Out of 11 crystals that contain zirconium, we want the one with a longitudinal speed of sound of 6.72 km/s, within 0.10 km/s. Candidates are calculated in turn with PBE, using VASP. Listed below is the known mean atomic mass for each of the candidates.

```
candidate          structure  mean atomic mass (u)
ZrSiO4                  Cmmm                  30.6
BaSrZrTiO6             F-43m                  46.0
ZrSnPb2O6                 Cm                  72.0
ZrC                rock salt                  51.6
ZrHf3N4                 Cmmm                  85.3
KLaZr2O6              P4/mmm                  45.6
KLaZr2O6               Fm-3m                  45.6
Sr3Zr2SnO9            P4/mmm                  47.2
ZrSi3O8                 P2/m                  25.3
SrZrO3      cubic perovskite                  45.4
Zr3InN4                Pm-3m                  55.6
```

Earlier results for crystals that contain zirconium show that those with a higher mean atomic mass mostly have a lower longitudinal speed of sound. We use this to choose the next candidate. First up is ZrSi3O8, which gives 9.98 km/s. Too high, which points to a higher mean atomic mass. Zr3InN4, at 55.6 u, gives 6.78 km/s. That is close enough to 6.72 km/s. This crystal is the answer, and the search took two runs.